Here we want to know what pressure brings the volume per atom of TcN (Pm-3m) to 10.471 Å³, within a tolerance of 0.009 Å³. Each step is a calculation with PBEsol using Quantum ESPRESSO 7.5. In this tutorial, the only settings we can run are 0, 1.5, 3 and 6 GPa.

Our first try is at 0 GPa, and it gives 10.648 Å³. So far the value is too high. Since pressure lowers the volume per atom, the next setting should lie on the side this points to, so we try 3 GPa. It gives 10.561 Å³. A straight line through the last two runs reaches the target at about 6.1 GPa. The nearest available setting is 6 GPa, which gives 10.477 Å³. We are now within the tolerance, which ends the search after three runs.

All of the runs discussed so far are collected in the following table, from first to last.

| pressure (GPa) | volume per atom (Å³) |
|---|---|
| 0 | 10.648 |
| 3 | 10.561 |
| 6 | 10.477 |